Which of 9 films that contain cadmium has a band gap of 0.441 eV, within 0.100 eV? The band gap is determined for one candidate at a time with CP2K 2026.2 using PBEsol.

For each of the candidates, the mean nearest-neighbour distance has already been calculated in earlier work, and these values are collected in the table below.

<table>
<tr><th>candidate</th><th>crystal structure</th><th>film</th><th>mean nearest-neighbour distance (Å)</th></tr>
<tr><td>CdPbTe2(11-20)</td><td>R-3m</td><td>6.6 Å</td><td>2.942</td></tr>
<tr><td>CdSe(11-20)</td><td>NiAs type</td><td>6.1 Å</td><td>2.590</td></tr>
<tr><td>CdGeTe2(100)</td><td>–</td><td>12 Å, Cd at the surface</td><td>2.907</td></tr>
<tr><td>CdO(11-20)</td><td>wurtzite</td><td>7.3 Å</td><td>2.145</td></tr>
<tr><td>CdGeAs2(110)</td><td>I-42d</td><td>8.4 Å</td><td>2.491</td></tr>
<tr><td>CdPbF4(001)</td><td>–</td><td>8 Å, Cd at the surface</td><td>2.290</td></tr>
<tr><td>In3Cd(0001)</td><td>P6_3/mmc</td><td>13.5 Å</td><td>3.253</td></tr>
<tr><td>V2CdO6(010)</td><td>C2/m</td><td>5.4 Å</td><td>1.747</td></tr>
<tr><td>BaSrCd2(110)</td><td>–</td><td>11 Å, Ba at the surface</td><td>3.405</td></tr>
</table>

Since earlier results for films that contain cadmium show that those with a larger mean nearest-neighbour distance mostly have a smaller band gap, the mean nearest-neighbour distance of each candidate offered a guide to where its band gap would lie.

CdPbTe2(11-20) is taken as the first candidate and yields 0.000 eV. Too low a result leads next to CdGeTe2(100), whose mean nearest-neighbour distance of 2.907 Å is smaller, and the calculation gives 0.000 eV. Since the target is undershot, the next candidate is CdSe(11-20), whose mean nearest-neighbour distance is smaller at 2.590 Å, and it returns 0.482 eV. This value matches the target of 0.441 eV within the tolerance, so this crystal is the one sought.